At which biaxial strain in the (010) plane does the minimum direct gap of SiGe4 (Imma) reach 0.743 eV, within 0.020 eV? We answer this with mBJ calculations in VASP. The crystal structures were relaxed beforehand with PBEsol. Runs can be performed at -3, -2, -1 and 0 %, but not at any intermediate setting.

Starting at 0 %, we obtain 0.995 eV.

A value that is too high at an end setting leaves only one direction open. Moving that way, we try -2 % next and find 0.740 eV. This lies within the tolerance, which completes the search.